Selection of a crystal from crystals that contain cadmium for a set mean nearest-neighbour distance

To identify which of 13 crystals that contain cadmium had a mean nearest-neighbour distance of 1.70 Å within 0.04 Å, the candidates were calculated individually with MACE-MPA-0 in MACE. The candidates are listed below together with their mean atomic mass, which was known in advance.

```
candidate    structure  mean atomic mass (u)
Cd2SeSO8            Pm                    39
MgCdSiGeO6          R3                    33
MgCd2AsP          P3m1                    71
Li2InCd          F-43m                    60
Cd2SiGeO6          R-3                    42
MgMnCd2S4           Pm                    54
CdHClO          P6_3mc                    41
MgZnCd2O4        P-4m2                    47
Mn2ZnCdSe4          Pm                    75
In2CdTe2Se2         C2                   108
CaZn5CdCo5        P3m1                    65
CdSeO4          Pmn2_1                    43
ZrCdCu2        Heusler                    83
```

Among crystals that contain cadmium, a higher mean atomic mass had been found mostly to go with a larger mean nearest-neighbour distance in earlier results. The search made use of this trend.

The first calculation, for Li2InCd, yielded 2.92 Å.

As the value exceeded the target, the next candidate was Cd2SeSO8, whose mean atomic mass was lower at 39 u. The result was 1.70 Å.

With this result the search was complete, as the crystal met the target.